Using PBE in VASP, we search for the strain along [1-100] under uniaxial stress at which the volume per atom of BaTiO3 (R3m) equals 13.45 Å³ to within 0.01 Å³. The calculations, however, can be carried out only at -3.6, -2.4, -1.2 and 0 %, so any answer has to come from among these settings.

The search opens with a run at 0 %, which gives 13.54 Å³.

To correct a value that is too high, we use the fact that stretching a crystal usually gives it more volume. It points to -2.4 % as the next setting, for which we find 13.45 Å³.

Since this is within the tolerance of the target, the search ends at this point.